The target is a density of 13.907 g/cm³ for HfTaC2 (P4/mmm), with an accepted deviation of 0.040 g/cm³. The required pressure is found from a series of PBE calculations in GPAW 26.7.0. Runs are restricted to the settings 0, 5, 10, 15 and 20 GPa.

Starting at 20 GPa, the first result is 14.301 g/cm³. So far the result is too high. It is known that pressure raises the density. The search is therefore moved to 15 GPa, and 14.100 g/cm³ is obtained. A linear estimate places the target at about 10.2 GPa. Since 10 GPa is the nearest setting available, the next run is made there, with a result of 13.890 g/cm³. The search is complete after three runs: the setting 10 GPa gives 13.890 g/cm³, which meets the target of 13.907 g/cm³.

All runs described above are listed in the table below in the order in which they were carried out.

| pressure (GPa) | density (g/cm³) |
|---|---|
| 20 | 14.301 |
| 15 | 14.100 |
| 10 | 13.890 |